I searched 10 crystals of space group C2 for a formation energy of -3.394 eV/atom, with a tolerance of 0.100 eV/atom, calculating one candidate at a time with MACE-MPA-0 in MACE.

For each candidate, the mean nearest-neighbour distance is known from earlier calculations and is shown below.

<table>
<tr><th>candidate</th><th>mean nearest-neighbour distance (Å)</th></tr>
<tr><td>TiTaSi2Ge2</td><td>2.61</td></tr>
<tr><td>CsCrP2Se7</td><td>2.40</td></tr>
<tr><td>Zr2GeO6</td><td>1.86</td></tr>
<tr><td>TiNbSi2Ge2</td><td>2.62</td></tr>
<tr><td>TiVSi2Ge2</td><td>2.57</td></tr>
<tr><td>GaInTeSe</td><td>2.71</td></tr>
<tr><td>SrCaAg4O4</td><td>2.15</td></tr>
<tr><td>AgAuSn3</td><td>2.86</td></tr>
<tr><td>ZrNiSi2Ge2</td><td>2.62</td></tr>
<tr><td>YScSi2O7</td><td>1.74</td></tr>
</table>

In earlier results for crystals of space group C2, the ones with a larger mean nearest-neighbour distance mostly had a higher formation energy, which is what I used here. I began with ZrNiSi2Ge2. Its formation energy comes out at -0.143 eV/atom. Since the value is too high, the next choice is YScSi2O7, whose mean nearest-neighbour distance is smaller at 1.74 Å. The result is -3.365 eV/atom. This crystal is the one I was searching for.